The task in this exercise is to find the share of Sb replaced by P that brings the bulk modulus of GaSb (zinc blende) to 58.6 GPa, to within 2.0 GPa, using PBEsol as implemented in VASP 6.6.1. Calculations are available only at the following settings: 0, 25, 50, 75 and 100 %.

The first run, at 50 %, gives 64.6 GPa.
One run cannot show whether to increase or decrease the setting, and the value is too high. At 100 % we obtain 84.8 GPa.
From a linear estimate based on the last two results, the target lies near 35 %. At 25 %, the closest setting, the result is 57.6 GPa.
We have reached the target of 58.6 GPa within the tolerance, so we stop.

For reference, all runs from this exercise are collected here in the order they were carried out.

<table>
<tr><th>share replaced (%)</th><th>bulk modulus (GPa)</th></tr>
<tr><td>50</td><td>64.6</td></tr>
<tr><td>100</td><td>84.8</td></tr>
<tr><td>25</td><td>57.6</td></tr>
</table>